## Searching among crystals that contain arsenic for a given minimum direct gap

Using r2SCAN in VASP, we calculate the minimum direct gap of one candidate after another from 12 crystals that contain arsenic until one comes within 0.08 eV of 0.34 eV.

The candidates, with their known mean atomic mass, are listed in the following table.

| candidate | structure | mean atomic mass (u) |
|---|---|---|
| AlGa6As5P2 | R3m | 63 |
| CoAsS | Pca2_1 | 55 |
| Ca3AsN | Pm-3m | 42 |
| AlBAs2 | P-4m2 | 47 |
| Al3GaAs2P2 | Pm | 45 |
| Al3Ga2As3P2 | R3m | 51 |
| Sr6Li2SbAsO12 | R-3 | 42 |
| Ga2In2As3P | R3m | 78 |
| BaZn2AsP | P4mm | 75 |
| Al5GaAs6 | P3m1 | 55 |
| InBAsP | Pmn2_1 | 58 |
| Al4GaAsP4 | R3m | 38 |

The choice is guided by earlier results for crystals that contain arsenic, in which those with a higher mean atomic mass mostly have a smaller minimum direct gap.

For the first candidate, Al3GaAs2P2, the minimum direct gap comes out at 1.79 eV. The result is above the target. We therefore move to a higher mean atomic mass and take AlGa6As5P2 (63 u), which gives 1.25 eV. That is too high, so the next candidate is a crystal with a higher mean atomic mass: BaZn2AsP, whose mean atomic mass is 75 u. It gives 0.34 eV. This crystal is therefore the one we were looking for, and no further candidates need checking.